This entry documents a search among 13 crystals of space group P-3m1 that contain sulfur for a net spin moment per atom of 0.281 μB (tolerance 0.050 μB), evaluating candidates individually with PBEsol in GPAW 26.7.0.

Each candidate's volume per atom has already been calculated. The values are given in the table below.

| candidate | volume per atom (Å³) |
|---|---|
| Ba2TiVS6 | 21.42 |
| Ba2VGeS6 | 21.86 |
| MnCdS2 | 18.29 |
| MnZnS2 | 16.20 |
| CaMn2S3 | 18.16 |
| NaCrS2 | 17.49 |
| Ba2MnSiS6 | 21.40 |
| Ba2VSiS6 | 21.28 |
| CrAgS2 | 16.46 |
| Ba2HfVS6 | 22.53 |
| Sr2VSnS6 | 22.06 |
| Ba2VCrS6 | 21.01 |
| LiCrS2 | 15.32 |

Earlier results for crystals of space group P-3m1 that contain sulfur show that those with a larger volume per atom mostly have a smaller net spin moment per atom. This guides the choice of the next candidate.

Ba2TiVS6 is taken first. Its net spin moment per atom comes out as 0.025 μB. Too low, so the search moves to a smaller volume per atom. Ba2VCrS6, with 21.01 Å³, gives 0.253 μB. This value lies within the tolerance, which identifies the crystal sought. The search stops after two runs.